To determine at which strain along [1-100] under uniaxial stress the maximum zone-centre phonon frequency without LO shift of ZrHfSe2S2 (P-3m1) comes to 311.4 cm⁻¹ (within 0.5 cm⁻¹), we performed a series of MACE-MPA-0+D3(BJ) calculations with MACE. Runs can be carried out only at 0, +1, +2 and +3 %, with no intermediate settings.

The first run, at 0 %, gives 314.4 cm⁻¹. With the first run placed at one end of the range of settings and its result too high, all remaining candidates lie on a single side. Among them, +2 % comes next, and it gives 308.2 cm⁻¹. The linear estimate based on the last two runs is about +1.0 %, and the closest setting that can be used, +1 %, gives 311.2 cm⁻¹. This value is within the tolerance, so the search ends after three runs.